We want a crystal with a maximum zone-centre phonon frequency without LO shift of 603 cm⁻¹, within 10 cm⁻¹, from a list of 8 crystals of space group P-4m2. Method: PBEsol, program: Quantum ESPRESSO, one candidate per run.

Earlier calculations give the bulk modulus for all candidates, collected in this table.

```
candidate   bulk modulus (GPa)
InAlN2                   166.8
YScN2                    132.2
Al2SbAs                   61.6
ZnPbP2                    64.6
ZnHgS2                    70.1
Na2MgZnAs2                39.2
B2AsN                    206.1
AlInP2                    76.6
```

In earlier results for crystals of space group P-4m2, those with a higher bulk modulus mostly showed a higher maximum zone-centre phonon frequency without LO shift. So we lean on the bulk modulus when choosing.

Starting with AlInP2: 415 cm⁻¹.

That falls short. Trying a higher bulk modulus with YScN2 (132.2 GPa) gives 578 cm⁻¹.

Below target. Next is InAlN2, with a higher bulk modulus (166.8 GPa). Result: 629 cm⁻¹.

Stopping the search for now, with the target of 603 cm⁻¹ not reached. Based on the rule behind the search and the results in hand, the crystal would need a bulk modulus in the range 132.2 GPa to 166.8 GPa, and none of the remaining candidates is in that range. The closest value came from YScN2: 578 cm⁻¹.